Searching crystals of space group Imm2 for a chosen Debye temperature

Among 10 crystals of space group Imm2, one was sought with a Debye temperature of 512 K, within 20 K. The PET-MAD-S 1.6 calculations, run in UPET, took one candidate at a time.

The mean nearest-neighbour distance of the candidates had been calculated before, and the values appear in the table below.

| candidate | mean nearest-neighbour distance (Å) |
|---|---|
| TiNb2CN2 | 2.160 |
| GePb5C4 | 2.358 |
| ZnHg2S3 | 2.412 |
| Zr2Hf2NbC3N2 | 2.277 |
| Be3CdHgSe5 | 2.345 |
| TiMoN2 | 2.154 |
| TaNb5P6 | 2.539 |
| Hf2Ta2NbC5 | 2.243 |
| Al5As4P | 2.427 |
| Zr3HfNbC3N2 | 2.269 |

This rule held for crystals of space group Imm2 in earlier results: those with a larger mean nearest-neighbour distance mostly had a lower Debye temperature. It shaped the order of the search.

1. The first candidate was TaNb5P6, with a Debye temperature of 487 K.
2. Too low, and the search moved to a smaller mean nearest-neighbour distance, choosing Al5As4P (2.427 Å), which gave 406 K.
3. Contrary to the rule of thumb, Al5As4P took the value further from the target. The mean nearest-neighbour distance alone did not decide the outcome, and the search continued. With the result too low, the next pick was Be3CdHgSe5, whose mean nearest-neighbour distance was smaller at 2.345 Å. It gave 284 K.
4. With Be3CdHgSe5, the result drifted away from the target, showing that the mean nearest-neighbour distance was not the whole story. The search carried on. With the result too low, the next pick was Hf2Ta2NbC5, whose mean nearest-neighbour distance was smaller at 2.243 Å. It gave 519 K.

This crystal met the target, and the search ended there.